## ZnGa2CdCu2S6 (P1): setting the minimum direct gap by biaxial strain in the (001) plane

The task: find the biaxial strain in the (001) plane at which the minimum direct gap of ZnGa2CdCu2S6 (P1) comes to 0.58 eV, within 0.01 eV. The runs use LDA in SIESTA. The geometry was not relaxed here. That step used HSE06 beforehand. Each run must use one of the listed settings. These are -2.4, -1.2, 0, +1.2 and +2.4 %.

The search begins at 0 %, with a result of 0.51 eV. This falls short of the target. A single point cannot show the way. At +2.4 %, the second run gives 0.37 eV.

Next comes a linear estimate. The last two runs point to about −1.2 %. At −1.2 %, the closest setting, the result is 0.55 eV. Right direction, too short a step. We go on to −2.4 % and get 0.58 eV. Close enough. The target of 0.58 eV is reached, and the search ends after four runs.